The task is to identify which of 11 crystals of three elements has a minimum direct gap of 2.118 eV, within 0.200 eV. The minimum direct gap is calculated for one candidate at a time with r2SCAN in VASP 6.6.1. The following table summarises the formation energy of the candidates, taken from earlier calculations.

```
candidate         structure  formation energy (eV/atom)
RbPbBr3    cubic perovskite                       -1.53
HfSn3O8                C222                       -2.32
K5CuSe3               P-62m                       -1.01
Mg3Zn2O5               R-3m                       -2.45
K2PdF4               P4/mmm                       -2.40
YAl3O6                   R3                       -3.43
Zn5Te4S                 R3m                       -0.60
Mg3Zr2O7             Cmc2_1                       -3.30
AlGa2P3                  C2                       -0.59
Y2Ge2O7               Fd-3m                       -2.91
Sr2CaO3               P-3m1                       -3.07
```

For crystals of three elements, earlier results indicate that the minimum direct gap is mostly smaller where the formation energy is higher. This trend is used to select the next candidate.

Starting with Y2Ge2O7, the calculation yields a minimum direct gap of 4.223 eV. Since the result exceeds the target, the next candidate should have a higher formation energy. This is K5CuSe3 (-1.01 eV/atom), which gives 0.915 eV. A straight line through the last two results puts the target at a formation energy of about -1.70 eV/atom. Of the remaining candidates, RbPbBr3 comes nearest (-1.53 eV/atom), and it gives 2.024 eV. This crystal matches the target of 2.118 eV within the tolerance. The search ends after three runs.